The search for a specified bulk modulus among crystals with the cubic perovskite structure

We look among 9 crystals with the cubic perovskite structure for one with a bulk modulus of 168.87 GPa, within 6.00 GPa. The candidates are calculated one after the other with PET-OMAD-S, using UPET. The table below lists the mean nearest-neighbour distance of each candidate, taken from earlier calculations.

```json
[
  {"candidate": "BaTiO3", "mean nearest-neighbour distance (Å)": 2.152},
  {"candidate": "CsPbCl3", "mean nearest-neighbour distance (Å)": 3.041},
  {"candidate": "KCdCl3", "mean nearest-neighbour distance (Å)": 2.792},
  {"candidate": "SrSnO3", "mean nearest-neighbour distance (Å)": 2.198},
  {"candidate": "SrHfO3", "mean nearest-neighbour distance (Å)": 2.218},
  {"candidate": "KPbCl3", "mean nearest-neighbour distance (Å)": 3.031},
  {"candidate": "RbZnF3", "mean nearest-neighbour distance (Å)": 2.224},
  {"candidate": "RbPbI3", "mean nearest-neighbour distance (Å)": 3.376},
  {"candidate": "RbSnI3", "mean nearest-neighbour distance (Å)": 3.308}
]
```

The choice is guided by earlier results for crystals with the cubic perovskite structure, in which those with a larger mean nearest-neighbour distance mostly have a lower bulk modulus.

First, RbZnF3 is calculated, giving 77.83 GPa. Since the value falls short of the target, the next candidate should have a smaller mean nearest-neighbour distance. This is BaTiO3, at 2.152 Å, which yields 170.66 GPa. The result fits the target, so this is the crystal in question. In all, two runs were made.